The aim of this series of runs is to find the share of Cr replaced by Al at which the density of Cr2CdS4 (spinel) reaches 3.673 g/cm³, within 0.030 g/cm³. Each run is a PBE calculation in VASP. Calculations in this data set can be run only at 0, 25, 50, 75 and 100 %, and no intermediate settings are available.

At 50 %, the starting point, the calculation yields 3.842 g/cm³. The value is above the target. Since one run alone does not tell in which direction to go, a second one follows at 100 %, giving 3.509 g/cm³. A linear estimate from the last two runs places the target near 75 %, so the next run is made at the nearest available setting, 75 %. It yields 3.676 g/cm³. This meets the target of 3.673 g/cm³ within the tolerance, and the search stopped after three runs in total.